Finding the biaxial strain in the (001) plane that gives TaNbV2N4 (Pmm2) a target volume per atom

The goal is the biaxial strain in the (001) plane that brings the volume per atom of TaNbV2N4 (Pmm2) to 10.02 Å³, within 0.02 Å³. We calculate with PBEsol in VASP. Runs exist only at the following settings: 0, +1, +2 and +3 %.

A first run at +1 % returns 9.73 Å³. The value so far is too low. Since stretching a crystal usually gives it more volume, the search moves to +3 %, which gives 10.01 Å³. That matches the target of 10.02 Å³ within the tolerance, and the search ends after two runs.